# Searching films that contain oxygen for a chosen ionisation energy

Using HSE06 in the unnamed code, we calculate the ionisation energy of 13 films that contain oxygen one at a time until one reaches 7.12 eV, within 0.10 eV. Structural relaxation had been carried out beforehand with PBE, and these structures were used without change. For each candidate, the table below lists the band gap obtained in earlier calculations.

```
candidate         crystal structure                     film  band gap (eV)
Zn3GeO4(11-20)                  R3m                    8.5 Å            2.0
MgZn2O3(010)                   Imm2                   19.6 Å            3.1
MgTiO3(0001)                      –   9 Å, Ti at the surface            3.6
InCuO2(11-20)                  R-3m                    5.0 Å            1.4
MgO(110)                  rock salt                    6.0 Å            3.4
SrTiO3(100)                  I4/mcm                   11.1 Å            4.0
ScInO3(11-20)                   R3c                    8.2 Å            3.3
ZrO2(100)                    Pca2_1                   13.3 Å            5.1
CO2(001)                   P4_12_12                    4.2 Å            7.3
MgWO4(010)                     P2/c                   17.3 Å            4.9
Zr3HfO8(001)                   Immm                    6.9 Å            5.3
SiO2(110)                    C222_1                   13.2 Å            3.2
Mg3Zn4Cd2O9(010)                  –  15 Å, Cd at the surface            2.3
```

Among films that contain oxygen, a larger band gap has mostly gone together with a higher ionisation energy in earlier results, and the search makes use of this.

1. We begin with SiO2(110), for which the calculation gives 7.61 eV.
2. Being above the target, this result leads us to Mg3Zn4Cd2O9(010), which has a smaller band gap of 2.3 eV. The calculation returns 6.03 eV.
3. The last two results, joined by a straight line, point to a band gap of about 2.9 eV. We take MgZn2O3(010), whose band gap of 3.1 eV is closest, and obtain 7.11 eV.

The search thus ends with this crystal, which matches the target of 7.12 eV within the tolerance. In total it took three runs.